A longitudinal speed of sound of 4.935 km/s, to within 0.100 km/s, is wanted from among 11 crystals of space group I-42d. The longitudinal speed of sound is worked out in the unnamed code with PBEsol, one crystal at a time.

Earlier calculations give the mean nearest-neighbour distance of each candidate, as listed below.

```
candidate  mean nearest-neighbour distance (Å)
CdPbAs2                                  2.654
GaAgTe2                                  2.663
CdGeAs2                                  2.491
InCuSe2                                  2.449
Ga2GeS                                   2.417
CO2                                      1.393
CdSnAs2                                  2.626
LiAlTe2                                  2.650
NaAlS2                                   2.386
ZnGeP2                                   2.336
CdSiAs2                                  2.430
```

In earlier results for crystals of space group I-42d, the longitudinal speed of sound was mostly lower where the mean nearest-neighbour distance was larger. This rule, limited to crystals of space group I-42d, informs the selection. The search starts with CdPbAs2, whose longitudinal speed of sound comes out at 3.351 km/s. The result falls short. Choosing a smaller mean nearest-neighbour distance leads to ZnGeP2 (2.336 Å), which gives 6.000 km/s. Joining the last two points with a straight line gives a mean nearest-neighbour distance near 2.464 Å. InCuSe2, with 2.449 Å, is nearest among the rest and gives 4.018 km/s. Linear estimate from the last two results: a mean nearest-neighbour distance of about 2.397 Å. The closest remaining candidate is NaAlS2, at 2.386 Å. It gives 4.929 km/s. Having found the crystal that meets the target, the search stops after four runs.